## Reaching a set maximum zone-centre phonon frequency without LO shift in BiTeI (single layer) by changing the biaxial strain in its plane

For BiTeI (single layer), which biaxial strain in its plane brings the maximum zone-centre phonon frequency without LO shift to 159 cm⁻¹, within 1 cm⁻¹? We calculate it with PBEsol, using GPAW 26.7.0. Only -1, 0, +1 and +2 % are possible settings for a run here.

The first run, at 0 %, gives 155 cm⁻¹. This is below the target, and one run is not enough to know which way to move. At +2 % the result is 148 cm⁻¹. The linear estimate from the last two runs is about -1.1 %. The nearest setting we can use is -1 %: 159 cm⁻¹. 159 cm⁻¹ at -1 % is close enough to 159 cm⁻¹, reached after three runs.

All the runs so far appear below, from first to last.

| strain (%) | max. phonon at Γ, no LO shift (cm⁻¹) |
|---|---|
| 0 | 155 |
| 2 | 148 |
| -1 | 159 |